### Screening crystals that contain bismuth for a target elastic constant C12

Among 8 crystals that contain bismuth, one with an elastic constant C12 of 26 GPa, within 2 GPa, was sought. Candidates were calculated one after another with MACE-MPA-0+D3(BJ), using MACE 0.3.16.

Values of formation energy from earlier calculations were available for all candidates and are given below.

| candidate | structure | formation energy (eV/atom) |
|---|---|---|
| Ba2TaBiO6 | Fm-3m | -2.7565 |
| GeBiTe3 | R-3 | -0.1602 |
| Ba2BiSbO6 | Fm-3m | -2.2933 |
| AgBiPI | R3m | -0.1151 |
| Ba2Ca2BiPS | I4mm | -1.3072 |
| Bi2Te2Se | R3m | -0.3027 |
| YBiS2O | P4/nmm | -1.8915 |
| LaSc2BiO6 | R3 | -3.1727 |

The choice of candidates followed earlier results for crystals that contain bismuth, in which a higher formation energy mostly came with a lower elastic constant C12.

The search began with YBiS2O, which gave 78 GPa. A candidate with a higher formation energy was needed because the result was too high. Bi2Te2Se, with -0.3027 eV/atom, gave 25 GPa. The crystal therefore met the requirement, and the search stopped here.